## Matching a target ionisation energy in C (diamond) by varying the thickness of a hydrogen-capped film with (111) faces

For C (diamond), an ionisation energy of 3.58 eV is wanted, within 0.01 eV. The thickness of a hydrogen-capped film with (111) faces that gives it is found from RPBE calculations in VASP. Available settings: 6.2, 8.2, 10.3 and 12.3 Å. No other settings can be run.

At 6.2 Å, a first value of 3.72 eV is obtained. Too high a value was returned by the first run. That run had been made at an extreme setting. For this reason the remaining candidates all lie on one side, and 10.3 Å is taken next. The result is 3.49 eV. The results at 6.2 Å and 10.3 Å lie on either side of the target. A run at 8.2 Å, between the two, gives 3.58 eV. The tolerance is met, so no further runs are needed.